The aim here is to find the pressure at which AlGa2AsN4 (P-4m2) has a lattice parameter a of 3.11 Å, within 0.01 Å, using LDA calculations in the unnamed code. The workflow supports runs at the following settings only: 0, 3, 6, 9 and 12 GPa.

A first calculation at 0 GPa returns 3.18 Å. At this point the result is too high. It is known that pressure usually shortens the lattice parameters, so the search moves to 3 GPa, obtaining 3.16 Å.

This moves towards the target without reaching it. Continuing in the same direction, 9 GPa gives 3.13 Å. Drawing a straight line through the two most recent points suggests about 13.0 GPa. The closest setting that can be used is 12 GPa, yielding 3.11 Å. This meets the target of 3.11 Å within the tolerance, which concludes the search.